Among 9 crystals that contain bismuth, one with a band gap of 0.61 eV, within 0.10 eV, is sought. Candidates are calculated one at a time with LDA in GPAW 26.7.0. Structures had been relaxed with PBEsol before these calculations.

Each candidate's mean atomic mass is known beforehand and listed below.

\begin{tabular}{lrr}
\hline
candidate & structure & mean atomic mass (u) \\
\hline
Li2PbBiP & P4mm & 92.21 \\
AuBiP2O7 & C2 & 52.72 \\
NaBiO3 & R-3 & 55.99 \\
ScInBi2O6 & R-3 & 67.37 \\
BaCa2Bi2 & Cmc2\_1 & 127.09 \\
Cs2LiBiBr6 & P4/mmm & 96.12 \\
Bi3Sb & Pm & 187.17 \\
ScBiO3 & cubic perovskite & 60.39 \\
AlBiO3 & R3c & 56.79 \\
\hline
\end{tabular}

The choice is guided by earlier results for crystals that contain bismuth: where the mean atomic mass is higher, the band gap is mostly smaller.

1. For Bi3Sb, the first candidate, the band gap is 0.00 eV.
2. Since the value is too low, the search moves to a lower mean atomic mass: BaCa2Bi2 (127.09 u), giving 0.00 eV.
3. This is too low, so a crystal with a lower mean atomic mass comes next: Cs2LiBiBr6, with 96.12 u. It gives 0.59 eV.

With the result inside the tolerance of the target, this crystal is the one sought. The search took three runs.